**Screening crystals with the bcc structure by Fermi velocity**

We want a crystal among 14 crystals with the bcc structure whose Fermi velocity is 11.101 ×10⁵ m/s to within 0.500 ×10⁵ m/s. Each candidate is calculated separately with LDA in Quantum ESPRESSO. Each candidate's mean nearest-neighbour distance is already available from earlier calculations, as shown here.

```
candidate	mean nearest-neighbour distance (Å)
Li	2.91
Mo	2.69
In	3.16
Sn	3.20
Ru	2.60
Ti	2.74
Mg	3.03
Co	2.37
Al	2.76
Au	2.78
Cu	2.42
Tl	3.28
Rh	2.61
Ta	2.82
```

In earlier results on crystals with the bcc structure, the Fermi velocity was mostly higher for those with a larger mean nearest-neighbour distance. This trend guides the choice. The first candidate is Ru, with a Fermi velocity of 3.896 ×10⁵ m/s. Since the value falls short of the target, we pick Mg, with a larger mean nearest-neighbour distance of 3.03 Å. Its result is 11.426 ×10⁵ m/s. That matches the target of 11.101 ×10⁵ m/s, and the search among the crystals stops here.